Which of 11 crystals that contain sulfur has a Debye temperature of 297.0 K, within 8.0 K? The Debye temperature is calculated for one candidate at a time, with MACE-MPA-0 in MACE. The following table gives the known mean atomic mass of each candidate.

| candidate | structure | mean atomic mass (u) |
|---|---|---|
| Pb2SeS | Pmn2_1 | 131.4 |
| ZnPb3Se2S2 | Cm | 113.6 |
| PdS | P4_2/m | 69.2 |
| Mg3TeSeS | Imm2 | 51.9 |
| AlInS3 | R32 | 47.6 |
| Li2ScSbS4 | C2/m | 38.6 |
| MgS | wurtzite | 28.2 |
| MnHgS2 | Cm | 79.9 |
| EuTlSeS | R3m | 116.8 |
| Ca2ZrHfS6 | Pmc2_1 | 54.2 |
| Mg2Cd4Se3S3 | P-3m1 | 69.3 |

The choice was guided by earlier results for crystals that contain sulfur, in which the Debye temperature is mostly lower where the mean atomic mass is higher.

MgS is calculated first. A Debye temperature of 362.2 K is obtained.

A crystal with a higher mean atomic mass is required, as the last value is too high. Ca2ZrHfS6, whose mean atomic mass is 54.2 u, yields 297.4 K.

The target 297.0 K is thereby met, so this crystal was taken as the one looked for.